## Data on HfGeO4 (I4_1/a): strain normal to the plane versus biaxial strain in the (001) plane

At which biaxial strain in the (001) plane does the strain normal to the plane of HfGeO4 (I4_1/a) come to -1.16 %, within 0.20 %? The question was answered with PBEsol calculations carried out in VASP 6.6.1. Runs are available at -3, -1.5, +1.5 and +3 % and at no other settings, which means the setting in question can only be one of these.

The first run, at -3 %, gives 2.70 %.

It is known that a crystal that is stretched in a plane usually gets thinner across it. With the current value too high, this pointed the search toward +1.5 %, and the run there gave -1.17 %.

This satisfies the tolerance, and the search is complete.

Interpolated between the runs, the setting for exactly -1.16 % comes to about +1.49 %.